Search for the biaxial strain in the (0001) plane that gives WMoSe2S2 (P3m1) the wanted minimum direct gap

Here the question is at what biaxial strain in the (0001) plane the minimum direct gap of WMoSe2S2 (P3m1) comes to 1.39 eV within 0.01 eV, and it is answered by PBE+D3(BJ) calculations run in GPAW. Runs are restricted to -0.75, 0, +0.75 and +1.5 %.

A value of 1.43 eV is obtained in the first run, at 0 %. With the result too high and no direction yet known, a second calculation at +0.75 % gives 1.36 eV. For the neighbouring settings 0 % and +0.75 %, the results lie on either side of 1.39 eV, yet neither is close enough. The search therefore ends without a match. The nearest result, 1.36 eV, belongs to +0.75 %, and a linear estimate puts the target at about +0.43 %.